# Adjusting the thickness of a film with (11-20) faces to reach a required ionisation energy of Li2HCl (R-3m)

An ionisation energy of 5.1 eV, within 0.1 eV, is targeted for Li2HCl (R-3m) by varying the thickness of a film with (11-20) faces. All runs were made in GPAW 26.7.0 with PW91. Structural relaxation was done separately with PBEsol, and the relaxed structures were used as input. Apart from 5, 8.3, 11.6 and 15 Å, no settings are accessible to the runs.

At 15 Å, a value of 5.5 eV is obtained. The first run was made at an extreme of the available settings, and its result was too high. Only settings on one side therefore remain, so 8.3 Å was tried next. This gave 5.3 eV. The direction was correct but the step was too short. At 5 Å, further along, 5.1 eV is obtained. This falls within the tolerance, so the search is complete after three runs.